We seek, among 9 crystals that contain germanium, a crystal whose formation energy is −0.680 eV/atom, to within 0.050 eV/atom. Candidates are calculated one after another with SevenNet-l3i5 in SevenNet 0.13.0. The following table gives the volume per atom of the candidates. The values come from earlier calculations.

```
candidate             volume per atom (Å³)
Hf3Co3SiGe2 (P-6)                   14.959
GeSnO3 (Amm2)                       14.055
ZrHf2GeO8 (P-4m2)                   11.204
Co2SiGe (P2_1)                      11.685
Ge9Sn (Imm2)                        24.784
Ru2SiGe (P4/mmm)                    13.290
CoW3Si6Ge2 (C2/m)                   13.754
LaRu3SiGe (P6_3/mmc)                17.465
SiGe2Sn (Cm)                        25.429
```

Among crystals that contain germanium, a larger volume per atom has mostly gone with a higher formation energy in earlier results. The search uses this to choose among the candidates. The search starts with GeSnO3. The result is −1.211 eV/atom. The result falls short of the target. We therefore turn to LaRu3SiGe, whose volume per atom of 17.465 Å³ is larger. Its value is −0.590 eV/atom. The result exceeds the target. We therefore turn to Hf3Co3SiGe2, whose volume per atom of 14.959 Å³ is smaller. Its value is −0.705 eV/atom. This value is close enough to the target of −0.680 eV/atom. The search among the crystals ends here.